## Finding the strain along [001] under uniaxial stress that gives LaTiAlSnO6 (F-43m) a target band gap

For LaTiAlSnO6 (F-43m), the band gap should come to 1.900 eV, within 0.020 eV. Calculations with PBE in Quantum ESPRESSO 7.5 determine the strain along [001] under uniaxial stress needed. All structures were taken after a relaxation with PBEsol. Calculations are available only at the following settings: -3.6, -2.4, -1.2 and 0 %.

At 0 %, the result is 2.005 eV. Starting at an extreme setting gave a value above the target. The remaining candidates therefore all lie on one side, and -2.4 % is tried next. The result is 1.778 eV.

From the last two runs, a linear estimate gives about -1.1 %. The closest available setting, -1.2 %, yields 1.899 eV. The result is close enough to the target of 1.900 eV, and the search stops here.